# Selection of a crystal by effective hole mass from crystals that contain aluminium

The aim is to find, among 12 crystals that contain aluminium, one with an effective hole mass of 1.5 mₑ, within 0.1 mₑ. Candidates are calculated one after the other with LDA in CP2K. Each candidate has a band gap from earlier calculations. These are listed below.

| candidate | structure | band gap (eV) |
|---|---|---|
| AlGa3SbAs3 | Pmm2 | 0.4 |
| CaMgAlAgS4 | I-4 | 2.1 |
| AlGa2As3 | I-4m2 | 0.9 |
| Sc2AlGaS6 | R3 | 1.4 |
| LaAl2BiO6 | P4/nbm | 2.8 |
| YAl2GaN4 | C2/m | 1.7 |
| Al3As2P | Imm2 | 1.4 |
| AlGaInP3 | P3m1 | 1.0 |
| AlGa3InAs3P2 | Cm | 0.9 |
| Al5BiSb4 | R3m | 1.0 |
| Sc2AlInN4 | Cmmm | 0.8 |
| ScAlSb2O6 | R3m | 2.8 |

Earlier results for crystals that contain aluminium show that those with a larger band gap mostly have a larger effective hole mass. This guides the choice of candidates. For AlGa2As3, the first candidate, the effective hole mass is 0.1 mₑ. Below target, so the next candidate is ScAlSb2O6, with a larger band gap of 2.8 eV. It gives 1.5 mₑ. The search ends with this crystal.